Adjusting strain along [111] under uniaxial stress to reach a chosen mean nearest-neighbour distance in Co3Au (Cu3Au type)

The question was at which strain along [111] under uniaxial stress the mean nearest-neighbour distance of Co3Au (Cu3Au type) came to 2.5515 Å, within 0.0010 Å. This was answered by PBEsol calculations in VASP. The runs were limited to 0, +1.5, +3 and +4.5 %. No other settings were possible.

A first calculation at 0 % gave 2.5752 Å.
The first run had used a setting at one end of the range, and its result was too high. Only settings on one side were left, so +3 % came next. It gave 2.5590 Å.
A linear estimate placed the target at about +4.4 %. The run was made at +4.5 % instead, as the nearest possible setting, and gave 2.5519 Å.
The search ended here, since the result was inside the tolerance. Total: three runs.